At what biaxial strain in the (001) plane does the volume per atom of Si2GeO6 (C222) come to 14.590 Å³, within 0.010 Å³? To find out, calculations were run with PBEsol in GPAW. Calculations are available only at the settings -2.25, -1.5, -0.75 and 0 %.

The initial run is made at 0 % and gives 14.865 Å³. At this stage the value was too high. It is known that stretching a crystal usually gives it more volume. The search therefore turned to -0.75 %, and the result was 14.780 Å³. From the last two runs, a linear estimate puts the target at roughly -2.43 %. At -2.25 %, the nearest setting available, the result is 14.595 Å³. The result falls within the tolerance, which ends the search after three runs.